Screening crystals that contain selenium for a target band gap

Which of 9 crystals that contain selenium has a band gap of 1.003 eV, within 0.070 eV? We calculate the band gap one candidate at a time with PBE in GPAW 26.7.0. The table below gives the known mean atomic mass of every candidate.

| candidate | mean atomic mass (u) |
|---|---|
| NaLi2HfCuSe4 (P-42m) | 66.09 |
| Ga4Tl4Te6SeS (Amm2) | 123.32 |
| Cd4Hg2Se5S (P3m1) | 106.48 |
| Y2MgSe4 (spinel) | 74.00 |
| Sn6Se5S (C2/m) | 94.93 |
| Hg3TeSeS (P3m1) | 140.07 |
| Ga2CdSe4 (I-4) | 81.11 |
| InAuTeSe (R3m) | 129.59 |
| ZrSeS (I2_12_12_1) | 67.42 |

Since earlier results for crystals that contain selenium mostly pair a higher mean atomic mass with a smaller band gap, we choose candidates accordingly.

The first result, for InAuTeSe, is 0.000 eV. The result is below the target. Next is Sn6Se5S, with a lower mean atomic mass of 94.93 u, giving 0.000 eV. Since the value falls short, we try NaLi2HfCuSe4, whose mean atomic mass is lower at 66.09 u. It gives 2.236 eV. Drawing a straight line through the latest two results gives a mean atomic mass of about 81.99 u. We calculate Ga2CdSe4 (81.11 u) and obtain 1.335 eV. The search ends without a hit. Going by the results so far and the rule we followed, the mean atomic mass of the wanted crystal should lie between 81.11 u and 94.93 u. None of the untried candidates meets this. For reference, the nearest result was 1.335 eV, for Ga2CdSe4.